We have 9 crystals of space group P4mm and want one with a Fermi velocity of 5.30 ×10⁵ m/s, within 0.07 ×10⁵ m/s. The Fermi velocity is calculated for one candidate at a time, with rVV10 using the unnamed code.

Each candidate's mean atomic mass is known in advance. The values are as follows.

| candidate | mean atomic mass (u) |
|---|---|
| NiGeSe2 | 72.3 |
| ZnFeO2 | 38.3 |
| CuSnO2 | 53.6 |
| CdPbSe2 | 119.4 |
| CuGeSe2 | 73.5 |
| ZnCuO2 | 40.2 |
| CdSnSe2 | 97.3 |
| GeSnTe2 | 111.6 |
| ZnGeSe2 | 74.0 |

For crystals of space group P4mm, a higher mean atomic mass has mostly gone together with a higher Fermi velocity in earlier results. We use this to decide which candidate to try. First we calculate CuSnO2 and obtain 3.73 ×10⁵ m/s. Below the target: a higher mean atomic mass is needed, and GeSnTe2, at 111.6 u, gives 4.86 ×10⁵ m/s. As the value falls short of the target, a crystal with a higher mean atomic mass is chosen next. This is CdPbSe2, at 119.4 u, and the result is 5.25 ×10⁵ m/s. With this result the search ends: this crystal is the one that was looked for.